### Searching crystals that contain lithium for a given volume per atom

The question is which of 12 crystals that contain lithium has a volume per atom of 41.2 Å³, within 1.0 Å³. The volume per atom is calculated with PET-MAD-S 1.6 in UPET 0.3.1, for one candidate at a time. For each candidate, the known mean atomic mass is listed below.

| candidate | structure | mean atomic mass (u) |
|---|---|---|
| Cs2LiLaCl6 | P4/mmm | 62.44 |
| LiPbBr3 | cubic perovskite | 90.77 |
| Li2HfN2 | P-3m1 | 44.08 |
| Li8SnO6 | P6_3cm | 18.01 |
| Cs4LiAgBi2 | Amm2 | 133.05 |
| LiPN2 | I-42d | 16.48 |
| LiSc | CsCl type | 25.95 |
| LiAlPI | P6_3mc | 47.95 |
| LiAgGeS3 | P2_1 | 47.27 |
| LiTaS2 | P6_3/mmc | 63.00 |
| Li2PdH2 | I4/mmm | 24.46 |
| LiCuBrCl | P3m1 | 46.46 |

Among crystals that contain lithium, the mean atomic mass and the volume per atom mostly rise together. So a higher mean atomic mass points to a larger volume per atom. This guides the next choice.

The first calculation is for Li2PdH2. Its volume per atom is 9.8 Å³. Since this is too low, LiPbBr3 is chosen next. Its mean atomic mass, 90.77 u, is higher. It gives 41.0 Å³. So this crystal meets the target of 41.2 Å³. The search stops.